The aim is to find the biaxial strain in the (001) plane at which BaZrO3 (cubic perovskite) has a strain normal to the plane of 1.5 %, to within 0.2 %. Each trial setting is calculated with RPBE using Quantum ESPRESSO. Runs are available at -3, -1.5, +1.5 and +3 % and at no other settings.

At +1.5 %, the starting point, the calculation yields -0.8 %. The value obtained so far is too low. Since a crystal that is stretched in a plane usually gets thinner across it, the next run uses -3 %, which gives 1.9 %. The target is bracketed by the runs at -3 % and +1.5 %. A run at -1.5 %, in between, gives 0.9 %. Since -3 % and -1.5 % are neighbours among the available settings and the target of 1.5 % lies between their results, there is nothing further to try. Neither result is within the tolerance. The nearer one belongs to -3 %, at 1.9 %. Interpolating linearly between them, the target would be met at roughly -2.4 %.